## Adjusting biaxial strain in the (001) plane to reach a given mean nearest-neighbour distance in ZrHf3O8 (P-4m2)

At which biaxial strain in the (001) plane does ZrHf3O8 (P-4m2) have a mean nearest-neighbour distance of 2.0253 Å, within 0.0020 Å? This is determined with r2SCAN calculations in VASP 6.6.1. Only the following settings are available for runs: -3, -2, -1 and 0 %.

The first run, at 0 %, gives 2.0578 Å. The current value is too high, and stretching a crystal usually moves its atoms apart. The search therefore moves to -2 %. The result there is 2.0368 Å. From a straight line through the last two points, the target lies near -3.1 %. At -3 %, the nearest setting, the result is 2.0262 Å. With this result inside the tolerance, the search ends. It took three runs.